### Dependence of the density of LaCuO2 (R-3m) on biaxial strain in the (0001) plane

Calculations with PET-OMAD-S in UPET are used to find the biaxial strain in the (0001) plane at which LaCuO2 (R-3m) has a density of 5.280 g/cm³, within 0.020 g/cm³. Runs are possible only at the following settings: -2.4, -1.2, 0, +1.2 and +2.4 %.

The first run, at 0 %, gives 5.404 g/cm³. Because stretching a crystal usually lowers its density, and the value so far is too high, the search was moved to +2.4 %. A value of 5.289 g/cm³ was found. This lies within the tolerance of the target, and the search is stopped here.